The question is at which strain along [0001] under uniaxial stress the mean nearest-neighbour distance of AlH3 (R-3c) reaches 1.7212 Å, within 0.0005 Å. Calculations with PBE in GPAW answer it. Runs are available only at -2, -1, 0, +1 and +2 %.

The search starts at 0 %. The result is 1.7236 Å. The last result was too high. The next setting was chosen on the side indicated by a known effect. That effect is that stretching a crystal usually moves its atoms apart. With -1 %, the value is 1.7210 Å. This value lies close enough to the target of 1.7212 Å. The search is complete. An exact value of 1.7212 Å would lie at about -0.92 %, by interpolation between the runs.